Finding the biaxial strain in the (0001) plane that gives GeS (R3m) a chosen in-plane stress

The target is an in-plane stress of 1.1 GPa for GeS (R3m). A deviation of up to 0.2 GPa is acceptable. We change the biaxial strain in the (0001) plane and calculate with LDA in VASP. Keep in mind that only a few settings are available. They are -1.5, -0.75, +0.75 and +1.5 %.

First we try −0.75 %. We obtain −0.9 GPa. The current value is too low. Here the physics helps, since more stretching needs more tensile stress. The next setting is therefore +1.5 %. It gives 1.9 GPa. Draw a straight line through the last two runs. It reaches the target at about +0.86 %. The nearest available setting is +0.75 %, which gives 1.0 GPa. This result is within the tolerance. No more runs are needed.